This search covers 9 crystals of two elements and targets a minimum direct gap of 1.948 eV within 0.090 eV. The minimum direct gap is calculated for each candidate in turn, with PBE+D3 in GPAW. For each candidate, the mean nearest-neighbour distance is already known from earlier calculations:

| candidate | structure | mean nearest-neighbour distance (Å) |
|---|---|---|
| AuBr | P4_2/ncm | 2.501 |
| SiO2 | rutile | 1.779 |
| ZnS | P6_3mc | 2.328 |
| CaSe | rock salt | 2.959 |
| Bi2Se3 | R-3m | 2.913 |
| CeO2 | fluorite | 2.357 |
| CdS | wurtzite | 2.530 |
| AlSb | wurtzite | 2.674 |
| CdSe | wurtzite | 2.640 |

For crystals of two elements, earlier results suggest that the minimum direct gap is mostly smaller where the mean nearest-neighbour distance is larger, and the search follows this trend. Starting with SiO2, we obtain a minimum direct gap of 5.007 eV. The result is above the target. Next is CdS, with a larger mean nearest-neighbour distance of 2.530 Å, giving 1.188 eV. A straight line through the last two results puts the target at a mean nearest-neighbour distance of about 2.381 Å. The closest remaining candidate is CeO2 (2.357 Å), which gives 1.986 eV. This crystal is the one we were looking for, and the search ends here after three runs.